Which of 13 crystals of three elements reaches a band gap of 4.6 eV, within 0.3 eV? We compute candidates one by one using mBJ in VASP 6.6.1. We take structures that were relaxed beforehand with r2SCAN, not with the method of these calculations. Each candidate comes with a known mean atomic mass, as follows:

\begin{tabular}{lr}
\hline
candidate & mean atomic mass (u) \\
\hline
Sn4Te3S (Pm-3m) & 111 \\
Ti2Bi2O7 (Fd-3m) & 57 \\
AlInO3 (R-3) & 38 \\
BPO4 (P3\_121) & 18 \\
Cd5Te4S (R3m) & 110 \\
CaSO4 (Cmcm) & 23 \\
AgSbS2 (I4\_1/amd) & 73 \\
Nb2Pb3O8 (C2) & 72 \\
Ge2Sb2Te5 (Cm) & 114 \\
VInO4 (P2/c) & 38 \\
ScAl3N4 (Pm) & 23 \\
MgSnS3 (Cm) & 48 \\
Re2MoSe4 (P1) & 112 \\
\hline
\end{tabular}

Within crystals of three elements, earlier results show that a higher mean atomic mass mostly means a smaller band gap. The search relies on this rule for these crystals only.

The calculation for Cd5Te4S, our first pick, gives 1.4 eV.

Too low. We pick Nb2Pb3O8 with a lower mean atomic mass of 72 u and obtain 3.9 eV.

From the last two results, a straight line places the target at a mean atomic mass of about 61 u. Ti2Bi2O7, with 57 u, lies closest and yields 3.3 eV.

This does not fit the rule of thumb: Ti2Bi2O7 lands further from the target. Other things besides the mean atomic mass matter, so we keep searching. Since the value is too low, we try AlInO3, which has a lower mean atomic mass (38 u). Result: 4.4 eV.

That matches 4.6 eV, and the search ends with this crystal after four runs.